The question is which share of Lu replaced by Ti brings the volume per atom of LuN (rock salt) to 10.3 Å³, within 0.2 Å³. Calculations with PBEsol in VASP 6.6.1 answer it. The available settings are limited to 0, 25, 50, 75 and 100 %.

Starting at 50 %, the calculation gives 11.1 Å³. Since the value is too high and a single run gives no direction, the next run is at 0 %. Result: 13.1 Å³.

From a straight line through the two latest results, the target is expected near 70 %. At 75 %, the nearest setting available, the result is 10.2 Å³. This meets the target of 10.3 Å³ within tolerance, so no further runs are needed.